The question for WMoSe2S2 (P3m1) is at which biaxial strain in the (0001) plane its band gap reaches 0.22 eV, within 0.01 eV. We answer it with optB88-vdW calculations in CP2K. The crystal structures were relaxed beforehand with PBE+D3(BJ), a different method from the one used for these values. Only the settings -2, -1, 0 and +1 % are available for runs.

Our first calculation was done at -2 %. It gives 0.39 eV. The first run already used the setting at the end of the range, and its value came out too high. Only settings on one side remain, so the next run used 0 %, which gave 0.32 eV.

Since the last step did not go far enough, the next setting is +1 %, further in the same direction, with a result of 0.22 eV. The value is within the tolerance, and we stopped the search at this point, after three runs in total.